The share of Zn replaced by Mg at which ZnSe (zinc blende) reaches a given density

The runs below search for the share of Zn replaced by Mg that gives ZnSe (zinc blende) a density of 4.8 g/cm³, allowing 0.1 g/cm³ either way. They were done with PET-OMAD-S in UPET. The data set contains runs for 0, 25, 50, 75 and 100 %, and for no other settings.

At 75 %, the first calculation gives 3.7 g/cm³. Too low so far. A second point is needed to find the direction, and the run at 100 % gives 3.3 g/cm³.

The last two runs define a straight line that meets the target at about 6 %. The nearest setting available is 0 %, where the calculation gives 5.4 g/cm³. Drawing a straight line through the last two results puts the target near 29 %. The closest setting that can be used is 25 %, and it gives 4.8 g/cm³. This is within the tolerance, and the search ends after four runs.

The runs described above are summarised in the table below, in the order in which they were performed.

| share replaced (%) | density (g/cm³) |
|---|---|
| 75 | 3.7 |
| 100 | 3.3 |
| 0 | 5.4 |
| 25 | 4.8 |